# Solving for the pressure at which ZrMoN2 (P-6m2) reaches a target volume per atom

At which pressure does the volume per atom of ZrMoN2 (P-6m2) come to 10.62 Å³, within 0.02 Å³? We answer this with PET-OMat-S calculations in UPET 0.3.1. The available settings are 0, 2.5, 5, 7.5 and 10 GPa. No others can be used.

The search begins at 0 GPa. This gives 10.95 Å³. The value so far is too high. We know that pressure lowers the volume per atom. The next setting is therefore 5 GPa. It gives 10.75 Å³. A linear estimate puts the target at about 8.3 GPa. The closest setting we can use is 7.5 GPa. This yields 10.65 Å³. The last step went the right way but not far enough. So the next run is at 10 GPa, further on. It gives 10.57 Å³. The settings 7.5 GPa and 10 GPa are neighbours. The target 10.62 Å³ lies between their results. Neither result is within the tolerance. The closest is 7.5 GPa, with 10.65 Å³. A straight line between the two results reaches the target at about 8.4 GPa.

Each run described above appears once in the next table. The rows follow the order of the calculations.

| pressure (GPa) | volume per atom (Å³) |
|---|---|
| 0 | 10.95 |
| 5 | 10.75 |
| 7.5 | 10.65 |
| 10 | 10.57 |